I looked for a crystal with a minimum direct gap of 0.623 eV, within 0.040 eV, among 12 crystals that contain molybdenum, working through them one at a time with rev-vdW-DF2 in VASP 6.6.1. From earlier calculations, the formation energy of each candidate is already known, as the table below shows.

| candidate | structure | formation energy (eV/atom) |
|---|---|---|
| MoSeS | R3m | −0.8542 |
| W3MoTe2Se6 | P-6m2 | −0.4368 |
| CrMoO6 | P2_1/m | −1.8654 |
| WMoO6 | P2_1/m | −2.1470 |
| W3MoSe8 | P-6m2 | −0.5837 |
| WMo3Se8 | Imm2 | −0.6506 |
| WMo3Se8 | Pmm2 | −0.6505 |
| WMoSe3S | Pm | −0.7130 |
| Mo4TeS7 | R3m | −0.9294 |
| WMoTe2S2 | P3m1 | −0.5049 |
| Mo4Te5SeS2 | Pm | −0.4704 |
| Mo2SeS3 | Cm | −0.9479 |

Since earlier results for crystals that contain molybdenum show that a higher formation energy mostly comes with a smaller minimum direct gap, I let this guide the choice.

1. The search began with W3MoTe2Se6, at 0.575 eV.
2. That is too low, so next I took a crystal with a lower formation energy: WMoTe2S2, whose formation energy is −0.5049 eV/atom. It gave 1.262 eV.
3. Being too high, the result pointed to a crystal with a higher formation energy. That was Mo4Te5SeS2, at −0.4704 eV/atom, with a result of 0.859 eV.

The short answer is that we did not find it. Everything we have computed points to a formation energy between −0.4704 eV/atom and −0.4368 eV/atom, and the rule guiding the search says the same, yet no remaining candidate sits in that interval. Across all three runs, the result that came closest was that of W3MoTe2Se6, with 0.575 eV.